Control of band gap in Al4SbAs2P (Pm) by strain along [001] under uniaxial stress

For Al4SbAs2P (Pm), the strain along [001] under uniaxial stress is sought at which the band gap equals 0.471 eV to within 0.005 eV. Each run uses PBEsol+D3(BJ) in GPAW. Before these calculations, all structures had been relaxed with PBEsol. The available settings are limited to -0.75, 0, +0.75 and +1.5 %.

A first calculation at +0.75 % gives 0.505 eV.
The value is above the target. Since a single run gives no direction, a second run follows at 0 %, with 0.539 eV.
A straight line through the two latest runs meets the target at roughly +1.50 %. The next run is therefore at +1.5 %, the nearest available setting, giving 0.468 eV.
The target value 0.471 eV is reached within the tolerance, which ends the search.